Calculations in VASP with r2SCAN give the band gap of one candidate at a time. The search covers 13 crystals of space group C2. The target is 4.916 eV, within 0.200 eV. Structure relaxation was done separately, with PBEsol.

The mean atomic mass of each candidate is already known:

\begin{tabular}{lr}
\hline
candidate & mean atomic mass (u) \\
\hline
Hf2Si3Ge & 86 \\
Al2In5N7 & 52 \\
ScInSi2O7 & 30 \\
ZrSi2O6 & 27 \\
Mg3ZnGe4O12 & 31 \\
TiNbSi2Ge2 & 57 \\
LaYAg2W4O16 & 60 \\
HfTiSi6O16 & 27 \\
TiSi2O6 & 22 \\
LiIn5Te8 & 114 \\
Ta3Si5Ge & 84 \\
HfSi2O6 & 37 \\
In5Sb2AsN2 & 92 \\
\hline
\end{tabular}

Among crystals of space group C2, a higher mean atomic mass mostly goes with a smaller band gap. Earlier results show this. We use it to pick the next candidate. Candidate one is Ta3Si5Ge. Its calculated band gap is 0.000 eV. Below target, so the search turns to a lower mean atomic mass. TiSi2O6 has 22 u and gives 4.761 eV. This is within the tolerance. It is the crystal we were looking for.